# Tuning the density of states near the Fermi level of BaSr (Cmmm) by thickness of a film with (010) faces

The aim of this series is to determine at which thickness of a film with (010) faces the density of states near the Fermi level of BaSr (Cmmm) reaches 1.186 states/eV per atom, within 0.003 states/eV per atom. Calculations with PBEsol in Quantum ESPRESSO are used to answer this. It should be noted that results can be obtained only at 6.7, 10.1, 13.4 and 16.8 Å.

The initial run was made at 6.7 Å and produced 1.387 states/eV per atom. The first run used the setting at one end of the range, and its value came out too high. That leaves only the settings on one side, so 13.4 Å is tried next. It gives 1.188 states/eV per atom. The tolerance is met, and the search is accordingly closed.